At what pressure does the mean nearest-neighbour distance of RuMo2Si6 (P-3m1) come to 2.4528 Å, within 0.0010 Å? To answer this, we ran calculations with r2SCAN in VASP at a sequence of settings. Only the settings 0, 1.5, 3 and 6 GPa were available for runs, and no values between them have been computed.

The search opened with a run at 0 GPa, which gave 2.4584 Å.
Since pressure usually brings the atoms closer together, and the value found so far was too high, the search shifted to 1.5 GPa, where the result was 2.4523 Å.
This lies within the tolerance, so the search ended here after two runs.